Screening crystals of two elements for a chosen elastic constant C11

The task: among 10 crystals of two elements, find one with an elastic constant C11 of 127 GPa, give or take 10 GPa. Each candidate is calculated separately with PET-OMAD-S, using UPET 0.3.1.

From earlier calculations we already know the volume per atom of every candidate:

```
candidate    structure  volume per atom (Å³)
Ta3Pb            Pm-3n                 18.65
NiRu3            P-6m2                 12.72
TlI          rock salt                 40.57
Al3Ag           P4/mmm                 16.14
W3Mo4              R3m                 15.50
AlPd             P2_13                 14.24
CaPd         CsCl type                 20.84
ZnS        zinc blende                 19.22
V2W        cubic Laves                 13.75
AlAs         NiAs type                 18.02
```

Earlier results for crystals of two elements show that those with a larger volume per atom mostly have a lower elastic constant C11. We use this to guide the choice.

The first candidate is V2W. Its elastic constant C11 comes out as 353 GPa. Too high a result points to a larger volume per atom, and CaPd, at 20.84 Å³, is calculated next, yielding 73 GPa. The last two results define a straight line that meets the target at a volume per atom of around 19.47 Å³. The nearest remaining crystal is ZnS (19.22 Å³), which gives 102 GPa. This is too low, so a crystal with a smaller volume per atom is chosen next: AlAs, with a volume per atom of 18.02 Å³. It gives 126 GPa. This crystal meets the target, and we have found it after four runs.